We seek, among 13 crystals that contain indium, a crystal whose effective hole mass equals 0.8 mₑ to within 0.1 mₑ, calculating the effective hole mass of each candidate in turn with the unnamed plane-wave code using r2SCAN+D3(BJ)-ATM. Earlier calculations provide the band gap for every candidate, as summarised below.

```
candidate         structure  band gap (eV)
Sc3Al3Ga3In2BN12         P3            2.1
GaIn3Se4                 Cm            0.9
Y2AlGa2InN6              P1            2.6
YV2InO8                 I-4            2.5
InS                  P6_3mc            1.3
Al2InSbP2              P3m1            1.0
In3BiTe5Se               Cm            0.3
AlGa5In2As8           I-4m2            0.8
Sc3Al3GaIn4BN12          P3            1.7
GaInTe2              P6_3mc            0.6
Sc4InN5                I4/m            1.3
Al3InAs4              P-43m            1.9
AlInO3                  R3c            3.2
```

Earlier results for crystals that contain indium point to a common trend: where the band gap is larger, the effective hole mass is mostly larger as well. This relation guided the choice of candidates.

GaInTe2 is taken as the first candidate and yields 0.2 mₑ.

As the result falls short of the target, the search turns to a crystal with a larger band gap, namely InS (1.3 eV), and obtains 0.4 mₑ.

Joining the last two results by a straight line suggests a band gap near 2.7 eV. The nearest remaining candidate is Y2AlGa2InN6, with 2.6 eV, for which the result is 1.4 mₑ.

A straight line through the last two results puts the target at a band gap of about 1.8 eV. Of the remaining candidates, Al3InAs4 comes nearest with 1.9 eV, and it gives 0.3 mₑ.

Drawing a straight line through the two most recent results places the target at a band gap of roughly 2.2 eV, which leads to Sc3Al3Ga3In2BN12 (2.1 eV) and a result of 0.8 mₑ.

This crystal is therefore the one that was sought, and the search ended there.